For Nb5Si3 (P6_3/mcm), we search for the pressure that gives a density of 7.11 g/cm³ within 0.02 g/cm³. The calculations use PET-OMAD-S in UPET. Calculations are possible at 0, 2, 4, 6 and 8 GPa and at no intermediate or further settings.

We start at 4 GPa and obtain 7.28 g/cm³.

The value so far is too high. Since pressure raises the density, the next run moves to 2 GPa, which gives 7.20 g/cm³.

A linear estimate from the last two runs places the target near -0.2 GPa. We run at 0 GPa, the closest setting available, and obtain 7.12 g/cm³.

The value falls within the tolerance, and the search concludes here.